## The formation energy of GeSnSb2Te5 (Cm) as a function of share of Te replaced by Se: locating the target

For GeSnSb2Te5 (Cm), we are looking for the share of Te replaced by Se that gives a formation energy of -0.214 eV/atom within 0.007 eV/atom. Each run is a PBE calculation in CP2K 2026.2. Only 0, 40, 60, 80 and 100 % are open to us as settings for the runs.

At 100 %, the starting point, the result is -0.250 eV/atom. A value that is too low from the very end of the range narrows things down to one side. Our next run therefore used 60 %, and it returned -0.189 eV/atom.

A straight line through the last two runs reaches the target at about 76 %. The nearest setting we can use is 80 %, which gives -0.213 eV/atom. With that inside the tolerance, we can stop. The search used three runs altogether.